Search among 15 crystals of two elements for a shear modulus of 85.43 GPa within 6.00 GPa, calculating one candidate at a time with PET-MAD-S 1.6 in UPET 0.3.1.

The mean nearest-neighbour distance of each candidate is known from earlier calculations.

```
candidate          mean nearest-neighbour distance (Å)
PtGe4 (P4/nbm)                                    2.60
Si5Sn7 (Pm)                                       2.55
AlRe3 (Fm-3m)                                     2.66
V4C3 (Cmmm)                                       2.01
W4Mo3 (Fmm2)                                      2.74
Cu3W4 (P6/mmm)                                    2.50
TaAl5 (P6_322)                                    2.78
LiSc (CsCl type)                                  3.02
LiAg (CsCl type)                                  2.73
PtPb4 (Ccce)                                      2.91
MgRh (CsCl type)                                  2.67
TaMo2 (Fmmm)                                      2.72
HfC (rock salt)                                   2.32
YB6 (Pm-3m)                                       1.81
Al2Sn (CdI2 type)                                 2.88
```

The choice is guided by earlier results for crystals of two elements: where the mean nearest-neighbour distance is larger, the shear modulus is mostly lower.

1. Run 1 is Al2Sn, with shear modulus at 6.09 GPa.
2. That is too low, so the next candidate has a smaller mean nearest-neighbour distance: Cu3W4, with 2.50 Å. It gives 82.08 GPa.

That meets the target. The search ends with this crystal after two runs.